The question is at which biaxial strain in the (001) plane the density of SnSiO4 (I4_1md) reaches 5.56 g/cm³, within 0.02 g/cm³. Calculations with MACE-MPA-0 in MACE are used to answer it. Runs can be carried out at -2.4, -1.2, 0, +1.2 and +2.4 %, and at no other setting.

The search begins at 0 %, which yields 5.65 g/cm³. The value so far is too high. It is known that stretching a crystal usually lowers its density. The next run therefore uses +2.4 %, which gives 5.46 g/cm³. A linear estimate based on the two most recent runs gives about +1.1 %. The nearest setting available is +1.2 %, and the result there is 5.56 g/cm³. With this value the target is reached within the tolerance. The search is complete.